The aim is to find, among 11 crystals that contain germanium, one with a maximum zone-centre phonon frequency without LO shift of 217.28 cm⁻¹, within 10.00 cm⁻¹. Candidates are calculated one by one with PET-OMAD-S in UPET 0.3.1.

From earlier calculations, the mean nearest-neighbour distance is known for every candidate:

| candidate | mean nearest-neighbour distance (Å) |
|---|---|
| Ti4Si3Ge (P2/m) | 2.61 |
| Be2CdGe2 (P4/nmm) | 2.45 |
| Ge2Pb5C3 (R3m) | 2.45 |
| Si2Ge (Imm2) | 2.37 |
| PdPtGe (Pm) | 2.50 |
| Si3Ge11 (R3m) | 2.42 |
| GeBiTe2 (R-3m) | 3.01 |
| GePb2Se3 (P-3m1) | 2.92 |
| Ge4SnPb4C (R3m) | 2.58 |
| Ge2Se3S (Fmm2) | 2.47 |
| Cs2HgGeCl6 (Amm2) | 2.76 |

The choice is guided by earlier results for crystals that contain germanium: where the mean nearest-neighbour distance is larger, the maximum zone-centre phonon frequency without LO shift is mostly lower.

The search starts with GePb2Se3, which gives 155.47 cm⁻¹. Since the value is too low, Cs2HgGeCl6 is tried next for its smaller mean nearest-neighbour distance of 2.76 Å. It gives 218.73 cm⁻¹. That matches 217.28 cm⁻¹ within the tolerance. The search stops after two runs.